The search looks for the strain along [0001] under uniaxial stress that brings the mean nearest-neighbour distance of Zn3Cd2Se2S3 (R3m) to 2.445 Å within 0.001 Å, using SevenNet-l3i5 calculations in SevenNet. Each run must use one of the following settings: 0, +0.8, +1.6 and +2.4 %.

Run 1 at 0 %: 2.438 Å. So far the value is too low. Given that stretching a crystal usually moves its atoms apart, +0.8 % is run next and produces 2.442 Å. The linear estimate from the last two runs is about +1.40 %. The next run uses the nearest available setting, +1.6 %, and gives 2.445 Å. This is within the tolerance, so the search ends.